# Young's modulus across crystals of space group P4mm that contain molybdenum: search for a target value

Which of 15 crystals of space group P4mm that contain molybdenum has a Young's modulus of 209.4 GPa, within 9.0 GPa? The Young's modulus is calculated with PET-OMat-S in UPET, one candidate at a time. From earlier calculations, each candidate has a known formation energy:

| candidate | formation energy (eV/atom) |
|---|---|
| W2Mo2Si7Ge | -0.349 |
| TiAlWMo | -0.193 |
| Hf2WMoN4 | -0.962 |
| TaWMo2N2 | -0.451 |
| MgFeCuMo | 0.283 |
| ZrHf2MoN4 | -1.423 |
| HfWMo2N2 | -0.625 |
| ScMnCoMo | -0.055 |
| ZnFeCuMo | 0.135 |
| Cr2WMoN2 | -0.243 |
| TaMoSi3Ge | -0.348 |
| Nb2CrMoN2 | -0.699 |
| Ti5Al10Mo | -0.387 |
| NbCr2MoN2 | -0.484 |
| FeNiPtMo | -0.111 |

The choice is guided by earlier results for crystals of space group P4mm that contain molybdenum: where the formation energy is higher, the Young's modulus is mostly lower.

With HfWMo2N2 as the starting point, the result is 350.7 GPa. Above target, so the search moves to a higher formation energy: ScMnCoMo at -0.055 eV/atom gives 170.6 GPa. From the last two results, a straight line points to a formation energy near -0.178 eV/atom. Running TiAlWMo, at -0.193 eV/atom, gives 204.4 GPa. That matches the target of 209.4 GPa, so this is the crystal the search was looking for. Total: three runs.